Here it is shown how the biaxial strain in the plane normal to [001] can be found at which the volume per atom of KMgF3 (cubic perovskite) equals 13.28 Å³ to within 0.03 Å³. Each run is a calculation with PBEsol in the unnamed plane-wave code. Calculations can be run only at the following settings: 0, +1.2, +1.8, +2.4 and +3 %.

The first run is made at 0 %, and a value of 12.72 Å³ is obtained.

The result obtained so far is too low. This can be corrected by using the fact that stretching a crystal usually gives it more volume. On that basis +1.8 % is chosen, giving 13.05 Å³.

By a linear estimate through the last two points, about +3.05 % would be needed. The run is therefore made at +3 %, the nearest available setting, and gives 13.28 Å³.

The target is therefore met within the tolerance, and the search ends here after three runs.